Which of 11 crystals that contain zinc has a band gap of 1.7 eV, within 0.1 eV? We compute the band gap one candidate at a time with PBEsol in SIESTA. The geometries come from an earlier PBE relaxation. Listed below is the mean atomic mass of each candidate, already known:

```
candidate   structure  mean atomic mass (u)
MgZnO2            R3m                    30
ZnCu2SiO4       P-3m1                    36
Ba2ZnMoO6       Fm-3m                    53
Mg2ZnGeO4        Amm2                    31
ZnAg        CsCl type                    87
TiZnNiO4         Imma                    34
MgZn4CdO6        P3m1                    41
ZnSiN2           R-3m                    30
ZnGaHgBi2        P2/m                   151
Zn3Pt3SiSn       Amm2                   116
MgZn3Si4N8       R-3m                    28
```

Following earlier results for crystals that contain zinc, in which a higher mean atomic mass mostly came with a smaller band gap, the choice is made accordingly.

The first candidate is ZnCu2SiO4, with a band gap of 0.0 eV.

Below the target, hence MgZn3Si4N8 next, whose mean atomic mass of 28 u is lower. Result: 2.3 eV.

Since the value is too high, we pick TiZnNiO4 with its higher mean atomic mass (34 u) and obtain 0.5 eV.

Since the value is too low, we pick MgZnO2 with its lower mean atomic mass (30 u) and obtain 1.7 eV.

The search ends with MgZnO2: 1.7 eV, after four runs.